This search looks for an ionisation energy of 5.52 eV, within 0.10 eV, among 17 films with (001) faces, calculating one candidate at a time with HSE06@PBE in GPAW. The crystal structures were relaxed beforehand with PBE. From earlier calculations, the candidates have the following band gaps:

```
candidate     crystal structure              film  band gap (eV)
SnO2(001)                rutile             9.7 Å           2.02
CdAs(001)                  Pbca             4.1 Å           1.57
Ag2CO3(001)              P2_1/m            15.0 Å           2.13
MgZnO2(001)            I4_1/amd             4.3 Å           2.81
SiGe(001)                  Pmma  22.4 Å, H-capped           1.28
AgCl(001)             rock salt             8.4 Å           2.60
Mg2ZnO3(001)               Immm             4.5 Å           2.01
RuP4(001)                   P-1            18.8 Å           1.15
SrMoO4(001)              I4_1/a            12.2 Å           5.47
Si2Ge(001)                 C2/c  16.2 Å, H-capped           1.17
MgO(001)              rock salt             4.3 Å           4.83
Ge(001)                P4_32_12   7.1 Å, H-capped           2.04
ZnSn2O5(001)               Cmcm            15.6 Å           2.21
MgC2(001)                I4/mmm             5.6 Å           4.56
KF(001)               rock salt             8.1 Å           7.08
MoPbO4(001)              I4_1/a            12.3 Å           4.19
NaF(001)              rock salt             4.7 Å           7.54
```

The choice draws on earlier results for films with (001) faces: there, a larger band gap usually comes with a higher ionisation energy.

First calculated is MoPbO4(001): 8.10 eV.

Above the target. Next is RuP4(001), whose band gap is smaller at 1.15 eV, giving 5.50 eV.

That matches the target of 5.52 eV, so this is the crystal sought. The search ends after two runs.